**Setting the minimum direct gap of GaInP2 (P3m1) by varying the biaxial strain in the (0001) plane**

Calculations with PBEsol in VASP 6.6.1 are used to find the biaxial strain in the (0001) plane at which GaInP2 (P3m1) has a minimum direct gap of 0.657 eV, to within 0.010 eV. Calculations are available for -1.5, -0.75, 0, +0.75 and +1.5 % only.

Starting at -1.5 %, a value of 0.697 eV is obtained. The first run was made at the extreme setting and gave a value that is too high, so only settings on one side remain. The next run, at 0 %, gives 0.607 eV. Linear estimation from the last two results gives about -0.83 %. At -0.75 %, the nearest setting available, 0.657 eV is obtained. With this, the tolerance is satisfied. In total, three runs were made.